The question addressed is at which pressure the lattice parameter c of NiPt2Ge2 (Amm2) reaches 11.6749 Å, within 0.0080 Å. This is answered by PBEsol calculations in CP2K 2026.2. Only the settings 0, 2.5, 5 and 7.5 GPa are available for the runs.

A first run was made at 0 GPa, giving 11.7806 Å. The result so far is too high. Given that pressure usually shortens the lattice parameters, the appropriate next setting is 2.5 GPa, and the value obtained with it is 11.7242 Å. A linear estimate from the last two runs places the target near 4.7 GPa. The closest available setting is 5 GPa, where 11.6733 Å was obtained. The value is accepted, since it falls within the tolerance of the target. The search ends after three runs.